To find where the mean nearest-neighbour distance of Si2GeC (I-42d) equals 2.0499 Å within 0.0010 Å, we vary the biaxial strain in the (001) plane and calculate each setting with PET-MAD-S 1.6+D3(BJ) in UPET. We compute this quantity only at -1, 0, +1 and +2 %.

At +2 %, the calculation yields 2.0574 Å. Because stretching a crystal usually moves its atoms apart and the present value is too high, we choose 0 % as the next setting. It gives 2.0412 Å. Drawing a straight line through the two latest results places the target at about +1.1 %. At the nearest setting, +1 %, we find 2.0492 Å. With this value inside the tolerance around the target of 2.0499 Å, the search concludes.